## Matching a wanted volume per atom within a set of crystals of space group Immm

Among 9 crystals of space group Immm, a crystal with a volume per atom of 11.7 Å³, within 0.4 Å³, is sought. The candidates are calculated individually with SevenNet-l3i5 in SevenNet 0.13.0.

The candidates and their mean atomic mass, which is already known, are given below.

```
candidate	mean atomic mass (u)
GeSn3O8	46.40
NiPt2Si6	68.60
Cu4Pt	89.85
Sr2PdSe3	86.43
AlMo3	78.71
Ti2NbCN2	38.11
CrB4	19.05
Hf2SiSnO8	52.65
Hf2TiS6	66.36
```

Earlier results for crystals of space group Immm show that those with a higher mean atomic mass mostly also have a larger volume per atom. This relation guides the choice of the next candidate. Calculation begins with Hf2TiS6, which gives 19.2 Å³. The result is too high, so a crystal with a lower mean atomic mass is taken next: Ti2NbCN2, with a mean atomic mass of 38.11 u. It gives 10.3 Å³. A straight line through the last two results puts the target at a mean atomic mass of about 42.55 u. Of the remaining candidates, GeSn3O8 comes closest (46.40 u), and it gives 11.9 Å³. Since the value is sufficiently close to the target of 11.7 Å³, this is the crystal that was being looked for. The search required three runs.